The aim of this part of the work was to locate the strain along [111] under uniaxial stress for which the volume per atom of CdTe (zinc blende) equals 35.438 Å³ within a tolerance of 0.040 Å³. The calculations were carried out with r2SCAN in VASP. Since runs are possible only at -2.4, -1.2, 0, +1.2 and +2.4 %, the answer is restricted to these values.

An initial calculation at 0 % yields 35.258 Å³.

It is known that stretching a crystal usually gives it more volume. As the current result was too low, this pointed to +2.4 % as the next setting, and the run there gave 35.623 Å³.

From a linear estimate through the previous two runs, the target should lie at about +1.2 %. The closest setting that can be used is +1.2 %, and it gives 35.437 Å³.

This is close enough to the target of 35.438 Å³ to fall within the tolerance, which ended the search.